Among 13 crystals of two elements, I am looking for one with a Debye temperature of 504 K, within 10 K. I calculate the Debye temperature one candidate at a time with PBEsol in the unnamed plane-wave code.

Here are the known values of the volume per atom for the candidates, taken from earlier calculations.

```
candidate   structure  volume per atom (Å³)
Zr3Mo2           R-3m                18.969
Mg3Al      Cu3Au type                20.660
IrPb        NiAs type                20.710
Ta5Mo3         P4/mmm                16.618
Co4W             I4/m                11.149
Ni7Ru           Fm-3m                10.819
In2Co          I4/mcm                18.260
ScCo        CsCl type                14.489
Sn3N4          P6_3/m                16.577
PtTe2       CdI2 type                24.221
Pt3Ru2           R-3m                14.367
RhRu3           P-6m2                13.367
ZrIr3      Cu3Au type                15.207
```

Earlier results for crystals of two elements show that those with a larger volume per atom mostly have a lower Debye temperature, and I used this to guide my choice.

I started with ScCo. Its Debye temperature comes out as 430 K.

Since the result is too low, I moved to Co4W, whose volume per atom is smaller at 11.149 Å³. The result is 471 K.

The value is too low. So the next pick is Ni7Ru, whose volume per atom is smaller, at 10.819 Å³. It gives 498 K.

With this result, I have found the crystal I was looking for, after three runs.